Out of 11 point defects in crystals that contain lithium, the aim was to find one with a defect formation energy of 3.27 eV, allowing 0.20 eV. Candidates were calculated one after another with LDA in SIESTA. Earlier calculations had given the maximum shift of a host atom for every candidate. These values are collected in the following table.

```
candidate  crystal structure                                                                    defect  max. shift of a host atom (Å)
Li                      R-3m       Li vacancy, +2% biaxial strain in the (111) plane, cell of 35 atoms                           0.11
Li3N                  P6/mmm  H interstitial, +1% biaxial strain in the (0001) plane, cell of 33 atoms                           0.59
Li3Sb                  Fm-3m                                          H interstitial, cell of 33 atoms                           0.40
Li4IN                   R-3m                                Li vacancy (6-fold site), cell of 23 atoms                           0.60
LiZnPS4                  I-4                                         Li interstitial, cell of 36 atoms                           0.16
LiBr                  I4/mmm       Br vacancy, +2% biaxial strain in the (001) plane, cell of 31 atoms                           0.13
LiSrH3      cubic perovskite                                              Li vacancy, cell of 39 atoms                           0.06
LiH                rock salt                                              Li vacancy, cell of 53 atoms                           0.12
LiAlH4                I4_1/a                                       Al-on-Li antisite, cell of 60 atoms                           0.16
LiInO                 P4/mmm                                       In-on-Li antisite, cell of 24 atoms                           0.08
Li3ClO                 Pm-3m                                              Cl vacancy, cell of 39 atoms                           0.01
```

The choice was guided by earlier results for point defects in crystals that contain lithium: among them, a larger maximum shift of a host atom mostly came with a lower defect formation energy.

Starting with the Al-on-Li antisite in LiAlH4, we found a defect formation energy of 2.93 eV. The value lay below the target, so the search moved to a smaller maximum shift of a host atom. For the Li vacancy in LiH, with 0.12 Å, the calculation gave 3.23 eV. The value was close enough to 3.27 eV, and the search stopped with this crystal.